Which strain along [11-20] under uniaxial stress brings the volume per atom of CsRbHfF6 (P3m1) to 19.73 Å³, within 0.01 Å³? PBE calculations in CP2K 2026.2 give the answer. Calculations can be done at 0, +1, +2 and +3 % and at no other settings.

A first run at 0 % yields 19.50 Å³.

Stretching a crystal usually gives it more volume. With the current value too low, the next setting is +1 %, which yields 19.57 Å³.

From the last two runs, a straight line points to about +3.3 %. Running at the nearest setting, +3 %, gives 19.73 Å³.

The target, 19.73 Å³, is reached within tolerance, so the search ends here after three runs.